At what strain along [0001] under uniaxial stress does the transverse strain of TaMo2C3 (P-6m2) reach -0.326 %, within 0.030 %? Calculations with PBE in VASP are used to answer this. The available settings are limited to -1.6, -0.8, +0.8 and +1.6 %.

The search begins at +0.8 %, with a result of -0.157 %.

The value so far is too high. Since a crystal that is stretched in one direction usually shrinks across it, the next setting is +1.6 %, which gives -0.310 %. The result lies within the tolerance, so the search stops here.